## Target band gap among films with (001) faces that contain oxygen

Which of 10 films with (001) faces that contain oxygen has a band gap of 1.237 eV, within 0.200 eV? Candidates were calculated one at a time with PBEsol in VASP 6.6.1.

Each candidate's mean nearest-neighbour distance, known from previous calculations, is shown in the table below.

```
candidate      crystal structure                     film  mean nearest-neighbour distance (Å)
SrCaCuO4(001)                  –  12 Å, Ca at the surface                                 2.06
Sr2VO4(001)               I4/mmm                   12.6 Å                                 2.10
OsO2(001)                 rutile                    6.4 Å                                 1.88
RbSO2F(001)               P2_1/m                    6.8 Å                                 1.83
BaSrVO4(001)                   –  13 Å, Ba at the surface                                 2.11
Li2CO3(001)                 C2/c                   11.2 Å                                 1.49
Sb2O3(001)                  Pccn                    5.4 Å                                 1.99
GeO2(001)               P4_12_12                   10.8 Å                                 1.73
CdO(001)               rock salt                   21.2 Å                                 2.35
GeSnO4(001)               I4_1/a                    8.0 Å                                 1.84
```

The candidates were ordered using earlier results for films with (001) faces that contain oxygen: in those, a larger mean nearest-neighbour distance mostly meant a smaller band gap.

1. The search began with RbSO2F(001), which gave 4.413 eV.
2. This was too high, so a crystal with a larger mean nearest-neighbour distance came next: BaSrVO4(001), whose mean nearest-neighbour distance was 2.11 Å. It gave 0.000 eV.
3. A linear estimate from the last two results pointed to a mean nearest-neighbour distance of about 2.03 Å. The nearest remaining candidate was SrCaCuO4(001) (2.06 Å), which gave 0.000 eV.
4. Being too low, the result pointed to a smaller mean nearest-neighbour distance. OsO2(001) (1.88 Å) was calculated next and gave 0.000 eV.
5. The result was too low. Next came GeSnO4(001), with a smaller mean nearest-neighbour distance of 1.84 Å, which gave 1.244 eV.

That result was within the tolerance, and the search among the crystals ended with this one.